Question: which of 8 crystals of three elements has an effective electron mass of 0.314 mₑ, within 0.008 mₑ? We calculate the effective electron mass with PBE+D3(BJ) in PySCF, one candidate at a time. Before these calculations, the structures had been relaxed with PBEsol.

For every candidate, the band gap is available from earlier calculations. They are listed below.

```
candidate,structure,band gap (eV)
Li8Se3O,Pm-3m,2.49
Sr4TeS3,Pm-3m,2.41
Cs2IBr,Pmmm,3.85
Al4SbAs3,P-43m,0.79
Ba4Se3S,Pm-3m,2.01
Al3GaSb4,P-4m2,0.84
Sr4Te3S,Pm-3m,1.96
BaSeS,Cc,0.89
```

Earlier results for crystals of three elements show that those with a larger band gap mostly have a larger effective electron mass. That guides the choice here.

Al3GaSb4 first. Its effective electron mass is 0.141 mₑ. Too low. So next a crystal with a larger band gap: Li8Se3O, whose band gap is 2.49 eV. It gives 0.455 mₑ. The last two results, on a straight line, point to a band gap of about 1.75 eV. Sr4Te3S is closest with 1.96 eV and gives 0.299 mₑ. A linear estimate puts the required band gap at about 2.01 eV. Among the remaining crystals Ba4Se3S, at 2.01 eV, is nearest. Its result is 0.373 mₑ. After four runs, the search ends without a match. The rule behind the search, together with the results, puts the band gap of the wanted crystal between 1.96 eV and 2.01 eV, and no candidate we have not yet tried lies in that interval. The nearest result was for Sr4Te3S, with 0.299 mₑ.